With PET-OMat-S in UPET, the longitudinal speed of sound of 14 crystals that contain nickel is calculated in turn to find one within 0.050 km/s of 5.009 km/s. Each candidate comes with a known mean atomic mass, listed below.

```
candidate    structure  mean atomic mass (u)
FeNi            P4/mmm                 57.27
CoNi2PtGe4          Pm                 82.74
Co2Ni3Pd          P3m1                 66.73
NbNiRuSi2        I-4m2                 61.77
GaNiCu            P3m1                 63.99
NiPtW2            Pmm2                155.36
CoNiPdPt            Pm                104.78
FeNiIr2         P4/mmm                124.74
AlCoNiPt          Pmmm                 84.92
Ni4PdPt3Si8         Pm                 71.94
Ta2NiO6           Cmmm                 57.40
NbCo2Ni           Pmm2                 67.37
Fe2CoNi           Imm2                 57.33
CdNi3C           Pm-3m                 60.10
```

For crystals that contain nickel, earlier results link a higher mean atomic mass to lower values of longitudinal speed of sound in most cases, which guides the choice of candidate. The first result, for NiPtW2, is 4.737 km/s. The value is too low, so FeNiIr2 is tried next for its lower mean atomic mass of 124.74 u. It gives 5.007 km/s. Being close enough to 5.009 km/s, this crystal ends the search.